Target: a minimum direct gap of 3.912 eV, within 0.100 eV, among 13 crystals that contain nitrogen. Calculations run one candidate at a time, with LDA in SIESTA 5.4.2. These calculations use structures previously relaxed with PBEsol.

Candidates with their known mean atomic mass:

```json
[
  {"candidate": "Ga3AlN4 (P-43m)", "mean atomic mass (u)": 36.5},
  {"candidate": "Si3N4 (P31c)", "mean atomic mass (u)": 20.0},
  {"candidate": "Sc3Al2N5 (C2/m)", "mean atomic mass (u)": 25.9},
  {"candidate": "YSc2Ga3N6 (Cm)", "mean atomic mass (u)": 39.3},
  {"candidate": "ScGaN2 (R-3m)", "mean atomic mass (u)": 35.7},
  {"candidate": "AlGaB2N4 (P3m1)", "mean atomic mass (u)": 21.8},
  {"candidate": "YScGaN3 (P3m1)", "mean atomic mass (u)": 40.9},
  {"candidate": "ZrSi2N4 (Pm)", "mean atomic mass (u)": 29.1},
  {"candidate": "Sc2AlN3 (R3)", "mean atomic mass (u)": 26.5},
  {"candidate": "Sc3GaN4 (R-3m)", "mean atomic mass (u)": 32.6},
  {"candidate": "GaAl3N4 (Cm)", "mean atomic mass (u)": 25.8},
  {"candidate": "Si2PbN4 (Pm)", "mean atomic mass (u)": 45.6},
  {"candidate": "Sc3In5N8 (P-42m)", "mean atomic mass (u)": 51.3}
]
```

Among crystals that contain nitrogen, a higher mean atomic mass has mostly gone with a smaller minimum direct gap in earlier results, so that guides which candidate to try.

Starting with Sc2AlN3: 2.072 eV. That is below the target, so the next candidate should have a lower mean atomic mass: Si3N4, whose mean atomic mass is 20.0 u. It gives 4.543 eV. A linear estimate from the last two results points to a mean atomic mass near 21.7 u. The closest remaining candidate is AlGaB2N4, at 21.8 u, which gives 3.106 eV. Si3N4 gave the closest result, 4.543 eV. By the rule guiding the search and the results so far, the wanted crystal needs its mean atomic mass between 20.0 u and 21.8 u. No untried candidate is in that window, so the search stops after three runs.